The task: find one of 13 crystals of space group Cm whose volume per atom is 23.67 Å³, within 0.50 Å³. We calculate candidates one by one with GFN1-xTB in tblite.

The mean atomic mass of every candidate is already known. The table lists it.

```
candidate	mean atomic mass (u)
Al6GaP7	32.03
Si4SnC5	29.11
B4SbAsP2	37.73
Ga3InAs2P2	66.97
Si5Ge2Sn	50.55
GaB4P5	26.78
Al2Ga3As3P2	54.98
Al6As5P	47.29
B4PN3	14.53
AlB3As2P2	33.90
Si7SnC8	25.71
Si2Ge3C5	33.41
In5AsP4	77.29
```

Earlier results for crystals of space group Cm show that those with a higher mean atomic mass mostly have a larger volume per atom. We use this to guide the choice.

The first candidate is B4PN3. Its volume per atom comes out as 7.43 Å³.

The value falls short. We choose Ga3InAs2P2, whose mean atomic mass of 66.97 u is higher. The calculation yields 23.61 Å³.

This crystal fits the target of 23.67 Å³. We end the search here.